### Adjusting share of Pd replaced by Co to reach a target maximum atomic spin moment for Pd (fcc)

Calculations with PBE in VASP are used to find the share of Pd replaced by Co that gives Pd (fcc) a maximum atomic spin moment of 1.617 μB, with a tolerance of 0.020 μB. Runs are available at 25, 50, 75 and 100 % and at no intermediate or further settings.

A first run at 75 % results in 1.767 μB. The first value exceeds the target. To find which way to go, 25 % is tried next, which gives 2.075 μB.

From the last two runs, a linear estimate gives roughly 99 %. The next run is therefore at 100 %, the nearest possible setting, and gives 1.630 μB. This is sufficiently close to the target of 1.617 μB, so the search ends after three runs.